## Adjusting the share of Te replaced by Se to obtain the required longitudinal speed of sound in AgTe3 (Im-3m)

The aim is to find the share of Te replaced by Se at which the longitudinal speed of sound of AgTe3 (Im-3m) reaches 3.59 km/s, to within 0.03 km/s. This is answered with MACE-MPA-0 calculations in MACE 0.3.16. The set of permitted settings is limited to 0, 33.3, 66.7 and 100 %, and any run must use one of these.

At 0 %, the starting point, the result is 3.22 km/s. Next is 33.3 %, which gives 3.32 km/s. It was chosen because the first run, at an extreme of the range, gave a value below the target, so only one side of the range was left to search.

The step helped but fell short, and so 66.7 %, beyond it, is tried next. It gives 3.61 km/s. The result is within tolerance, which concludes the search.